### Share of Ge replaced by Si and the mean nearest-neighbour distance of Ge3Sn (P3m1)

Calculations with r2SCAN in VASP 6.6.1 show at which share of Ge replaced by Si the mean nearest-neighbour distance of Ge3Sn (P3m1) comes to 2.461 Å, within 0.004 Å. The available settings are 0, 16.7, 66.7, 83.3 and 100 %. No others can be used.

The first run, at 16.7 %, gives 2.504 Å.

This value is too high. With only one run, the direction is open. A second run at 66.7 % gives 2.469 Å.

The last two runs define a straight line. It meets the target near 78 %. The nearest setting we can use is 83.3 %, which gives 2.450 Å.

No setting meets the target of 2.461 Å. It falls between the results for 66.7 % and 83.3 %, which are neighbours. Both miss the tolerance. 66.7 % comes closest, at 2.469 Å. Linear interpolation places the target near 74 %.